**The ionisation energy of films that contain oxygen: a screening for a specified value**

This search aims to identify, among 10 films that contain oxygen, one whose ionisation energy equals 4.43 eV within 0.10 eV. The ionisation energy of each candidate is computed individually with LDA in GPAW. The crystal structures had been relaxed with PBE beforehand.

The band gap of each candidate is known from earlier calculations and is listed below.

| candidate | crystal structure | film | band gap (eV) |
|---|---|---|---|
| Ga2O3(0001) | R-3c | 4.5 Å | 2.215 |
| AlGaO3(10-11) | R-3 | 8.1 Å | 2.546 |
| Zr2SO3(010) | – | 10 Å, S at the surface | 2.087 |
| Cu6Ag2SeO3(0001) | – | 12 Å, Se at the surface | 0.897 |
| ZrO2(100) | P4_2/mnm | 12.3 Å | 3.558 |
| ZnWO4(001) | P2/c | 10.0 Å | 3.108 |
| Bi2SeO2(101) | I4/mmm | 7.5 Å | 1.577 |
| Mg5CdO6(100) | C2/m | 9.2 Å | 0.883 |
| ZrHfO4(010) | P2_1/m | 5.4 Å | 2.933 |
| Y2Te2O(11-20) | P-6m2 | 8.0 Å | 0.819 |

Earlier results for films that contain oxygen show that those with a larger band gap mostly have a higher ionisation energy. This guides the choice of candidates.

The first crystal taken up is Mg5CdO6(100), and its ionisation energy is found to be 4.79 eV. To bring the result down, a candidate with a smaller band gap is needed. The next calculation is for Y2Te2O(11-20), with a band gap of 0.819 eV, and gives 4.49 eV. The result matches the target of 4.43 eV within the tolerance, so this crystal is the one sought, found after two runs.